We look for a crystal with a longitudinal speed of sound of 3.8 km/s, within 0.1 km/s, among 9 crystals that contain tin, calculating one candidate after another with MACE-MPA-0 in MACE. Previous calculations supply the mean nearest-neighbour distance of all the candidates, gathered in the table below.

<table>
<tr><th>candidate</th><th>structure</th><th>mean nearest-neighbour distance (Å)</th></tr>
<tr><td>Li8ZrSnO8</td><td>Amm2</td><td>1.981</td></tr>
<tr><td>KZrTiSnO6</td><td>Cm</td><td>2.016</td></tr>
<tr><td>Ni6Cu2AuSn3</td><td>P-3m1</td><td>2.571</td></tr>
<tr><td>Cu3Au5Sn8</td><td>C2/m</td><td>2.731</td></tr>
<tr><td>MgSnSe2</td><td>P4/mmm</td><td>2.906</td></tr>
<tr><td>Si2Ge2SnC</td><td>P3m1</td><td>2.203</td></tr>
<tr><td>Co2AuSn</td><td>P4/mmm</td><td>2.703</td></tr>
<tr><td>InNi2Sn</td><td>Heusler</td><td>2.739</td></tr>
<tr><td>Si4SnC5</td><td>I-4</td><td>1.928</td></tr>
</table>

Previous results for crystals that contain tin suggest a useful rule: where the mean nearest-neighbour distance is larger, the longitudinal speed of sound is mostly lower. The search makes use of this.

1. Beginning with Co2AuSn, we obtain a longitudinal speed of sound of 4.0 km/s.
2. To bring the value down, the next choice has a larger mean nearest-neighbour distance: InNi2Sn, at 2.739 Å, giving 3.8 km/s.

This crystal is the one the search set out to find.